**SrTiO3 (cubic perovskite): which share of Ti replaced by Zr gave the volume per atom we were after**

We wanted to find the share of Ti replaced by Zr at which SrTiO3 (cubic perovskite) had a volume per atom of 12.0 Å³, give or take 0.1 Å³. For that we ran SevenNet-0+D3(BJ) in SevenNet 0.13.0. Only the settings 0, 25, 50, 75 and 100 % are admissible for the calculations.

To begin with we ran at 75 %, and the result was 13.9 Å³. That was too high, and from one run we could not tell which way to move, so we ran a second one at 100 %. It gave 14.6 Å³. The linear estimate from the last two runs put the target at about 7 %, so we went to 0 %, the nearest available setting. That gave 12.0 Å³. That fell inside the tolerance, and we were done after three runs.